The objective was an elastic constant C33 of 100 GPa, within 10 GPa, from one of 11 crystals of four elements. Candidates were calculated one after another in SevenNet with SevenNet-l3i5. The mean nearest-neighbour distance of each candidate was already known from earlier calculations and is listed below.

```
candidate   structure  mean nearest-neighbour distance (Å)
LaSc2BiO6        P3m1                                 2.21
ScAlBi2O6          R3                                 2.03
AlGaInP3         P3m1                                 2.40
Sr3HfNb2O9      P-3m1                                 2.22
Al3GaAg4O8       R-3m                                 1.99
BaPd2AsP         P4mm                                 2.65
HfIn2CdO6       P-6m2                                 2.09
MgCd3Se3S         R3m                                 2.62
YTaSi2O8        I-4m2                                 1.73
LaTiAl2O6       P-3m1                                 1.93
MgHfInC         P-6m2                                 2.48
```

The candidates were ordered using a trend found in earlier results for crystals of four elements: those with a larger mean nearest-neighbour distance mostly had a lower elastic constant C33. The initial candidate, YTaSi2O8, yielded an elastic constant C33 of 454 GPa. The value was above the target. MgCd3Se3S followed, with a larger mean nearest-neighbour distance of 2.62 Å, and yielded 75 GPa. A straight-line estimate through the two latest results pointed to a mean nearest-neighbour distance near 2.56 Å. Among the candidates left, MgHfInC (2.48 Å) was closest. Its result was 107 GPa. The result met the target of 100 GPa within the tolerance, so this was the crystal being sought.